### Finding among bismuth-doped crystals a crystal with a given change in volume per atom

To find which of 12 bismuth-doped crystals reaches a change in volume per atom of 3.5 % within 0.2 %, the candidates are calculated in turn with SevenNet-l3i5 in SevenNet 0.13.0. For each candidate, the distance to the site's neighbours is already known from previous calculations and is listed below.

```
candidate,crystal structure,defect,mean distance to neighbours (Å)
Si3Sn3N8,P-6,"Bi-doped, cell of 28 atoms",2.1632
ZnCd2HgTe4,P3m1,"Bi-doped, cell of 32 atoms",2.8423
Mg2SiO4,P-3m1,"Bi-doped, cell of 42 atoms",2.1335
MnPbO4,Cmmm,"Bi-doped, −1.2% biaxial strain in the (001) plane, cell of 24 atoms",2.1453
ThRh2Si2,I4/mmm,"Bi-doped, cell of 25 atoms",2.7589
CaSe,rock salt,"Bi-doped, cell of 32 atoms",2.9986
ZnBeO2,P3m1,"Bi-doped, cell of 48 atoms",2.2576
Si7Ge,R3,"Bi-doped, cell of 32 atoms",2.7711
Mg6SeSO4,P-3m1,"Bi-doped, cell of 48 atoms",2.7533
CdHgTeSe,R3m,"Bi-doped, cell of 28 atoms",2.8920
CdCuGe,Ima2,"Bi-doped, cell of 24 atoms",2.9340
Ba3In2SeO5,P4/mmm,"Bi-doped, cell of 44 atoms",3.9855
```

Previous results for bismuth-doped crystals point to a common trend, in which candidates with a larger distance to the site's neighbours mostly have a smaller change in volume per atom. This trend is used to pick the next candidate.

The first calculation is for Bi-doped ZnCd2HgTe4. Its change in volume per atom comes out as 0.4 %. To bring the value up, the next candidate should have a smaller distance to the site's neighbours. The choice is Bi-doped Mg2SiO4, at 2.1335 Å, which gives 3.6 %. This value matches 3.5 % within the tolerance, so this crystal is the one that was looked for.